To pin down the share of Ni replaced by Co at which Ni3Cu (R-3m) had a density of states near the Fermi level of 1.19 states/eV per atom, within 0.02 states/eV per atom, a series of PBEsol runs was made in Quantum ESPRESSO 7.5. Only a fixed set of settings was available for the simulations: 0, 16.7, 66.7, 83.3 and 100 %.

Starting at 0 %, the calculation returned 1.25 states/eV per atom. Since the first run, at one end of the settings, had landed too high, the remaining candidates all lay on one side of it. The calculation at 66.7 % followed and returned 1.04 states/eV per atom. The last two runs, joined by a straight line, pointed to roughly 19 %. At 16.7 %, the closest setting on offer, the result was 1.18 states/eV per atom. This result fell within the tolerance, so no further runs were needed. In all, the search took three runs.